Which of 14 crystals of two elements has a volume per atom of 11.42 Å³, within 0.90 Å³? The volume per atom is calculated with rSCAN in VASP, one candidate at a time.

Known beforehand for all candidates is the mean atomic mass, given here:

| candidate | structure | mean atomic mass (u) |
|---|---|---|
| PbTe | rock salt | 167.4 |
| InP | zinc blende | 72.9 |
| CoO | CsCl type | 37.5 |
| TbS | rock salt | 95.5 |
| BeTe | zinc blende | 68.3 |
| MnO | zinc blende | 35.5 |
| PbSe | rock salt | 143.1 |
| CrN | WC type | 33.0 |
| LaAg | CsCl type | 123.4 |
| SiO2 | rutile | 20.0 |
| SnSe2 | CdI2 type | 92.2 |
| TbTl | CsCl type | 181.7 |
| TiCd | P4/nmm | 80.1 |
| GaN | wurtzite | 41.9 |

Earlier results for crystals of two elements show that those with a higher mean atomic mass mostly have a larger volume per atom. This guides the choice of candidates.

1. Run 1: PbTe, with a volume per atom of 35.01 Å³.
2. Above target, so the next candidate is CrN, with a lower mean atomic mass of 33.0 u. It gives 7.97 Å³.
3. By a linear estimate, the target corresponds to a mean atomic mass of about 50.1 u. Among the remaining crystals, GaN at 41.9 u is closest. It gives 11.40 Å³.

This matches 11.42 Å³ within the tolerance. The search ends here.